To find where the minimum direct gap of BaSrTiPbO6 (Pmm2) comes to 1.80 eV, within 0.02 eV, we vary the biaxial strain in the (001) plane and calculate each setting with r2SCAN in VASP 6.6.1. Only the settings 0, +0.8, +1.6 and +2.4 % are available for calculation.

Starting at 0 %, we get 2.16 eV. The search starts at an extreme setting, and the value there is too high. That leaves only one direction to go. Setting +0.8 % comes next and yields 2.04 eV.

Fitting a straight line to the last two runs, we expect the target at about +2.40 %. The run at +2.4 %, the nearest setting, returns 1.79 eV. This result lies close enough to the target of 1.80 eV, and the search ends after three runs.

The table that follows brings the runs together in the order in which we performed them.

```
strain (%)  minimum direct gap (eV)
0                              2.16
0.8                            2.04
2.4                            1.79
```